Searching crystals that contain silver for a target Debye temperature

We searched 13 crystals that contain silver for one with a Debye temperature of 225.1 K, within 10.0 K. Each candidate was calculated in turn with PBEsol in VASP 6.6.1. Earlier calculations provide the volume per atom for all candidates. The table lists them.

| candidate | volume per atom (Å³) |
|---|---|
| NaAgH2O2 (P2_12_12) | 10.65 |
| InAgSe2 (R-3m) | 21.71 |
| AgAuSn (I4/mmm) | 19.69 |
| GaAgHg2Se2S2 (Fmm2) | 24.82 |
| CuAgBr2 (P4/mmm) | 20.79 |
| InCu2Ag (P-3m1) | 15.66 |
| CuAgRhIr (P3m1) | 14.01 |
| SrAgTeF (P4/nmm) | 21.85 |
| TaNbAg2O6 (R-3) | 11.94 |
| Ag2ICl (P3m1) | 29.41 |
| LiNbAg2S4 (P-42m) | 26.22 |
| Al2CuAgS4 (I-4) | 19.32 |
| Ag2AsPN4 (I-4) | 11.76 |

Among crystals that contain silver, a larger volume per atom mostly goes with a lower Debye temperature, according to earlier results. This trend guided the search.

For Al2CuAgS4, the first candidate, the Debye temperature is 336.9 K. The value is too high. The next candidate, LiNbAg2S4, has a larger volume per atom of 26.22 Å³ and gives 195.6 K. A straight line through the last two results points to a volume per atom near 24.78 Å³. The nearest candidate left is GaAgHg2Se2S2 (24.82 Å³), and it gives 182.4 K. The result for GaAgHg2Se2S2 runs against the expected trend. So the volume per atom does not fully determine the outcome. To raise the result, we chose SrAgTeF, whose volume per atom is smaller (21.85 Å³). This gives 225.4 K. Its value matches 225.1 K within the tolerance, so this crystal is the one we looked for.